### Which of the crystals that contain indium has the wanted band gap

The target is a band gap of 2.264 eV, with a tolerance of 0.050 eV, among 12 crystals that contain indium. Each candidate is calculated separately with r2SCAN in VASP. For each candidate the mean atomic mass is already available, as listed here.

| candidate | structure | mean atomic mass (u) |
|---|---|---|
| MgAl3InCdS8 | R3m | 42.07 |
| Ga2InSbP2 | I-4m2 | 73.00 |
| In8SbAs6P | Cm | 95.05 |
| InBP2 | P-4m2 | 46.89 |
| ScIn2BN4 | P3m1 | 42.68 |
| In5Cu2Sn | P4mm | 102.49 |
| AlInAs2 | I-42d | 72.91 |
| Sr2VInO6 | P4/mmm | 43.70 |
| In5CuO8 | F-43m | 54.69 |
| GaIn5As6 | P31m | 91.11 |
| AlGa3InAs4P | Cm | 68.16 |
| InCu2 | I4/mmm | 80.64 |

In earlier results for crystals that contain indium, the mean atomic mass and the band gap mostly move in opposite directions. A higher mean atomic mass therefore points to a smaller band gap, and that guides the choice.

The search begins with In5Cu2Sn, which gives 0.000 eV. Since the value falls short, a candidate with a lower mean atomic mass comes next. That is MgAl3InCdS8 (42.07 u), which gives 2.298 eV. The value is acceptably close to 2.264 eV, which makes this crystal the answer.